## Finding the strain along [0001] under uniaxial stress that gives Pb3Se2S (P-3m1) the wanted band gap

This entry tracks the search for the strain along [0001] under uniaxial stress that brings the band gap of Pb3Se2S (P-3m1) to 0.62 eV, within 0.01 eV, using HSE06 calculations in PySCF. Before these calculations, all structures had been relaxed with PBEsol. Keep in mind that results exist only at -1.5, -1, -0.5 and 0 %.

We start at 0 %, which gives 0.72 eV.

An extreme setting was tried first. The value there is too high. Only one direction is left open. Setting −0.5 % is run next. It yields 0.67 eV.

Going by a straight line through the last two runs, the target should be at about −1.00 %. Running at the nearest setting, −1 %, gives 0.62 eV.

That counts as a match for the target, and the search ends here after three runs.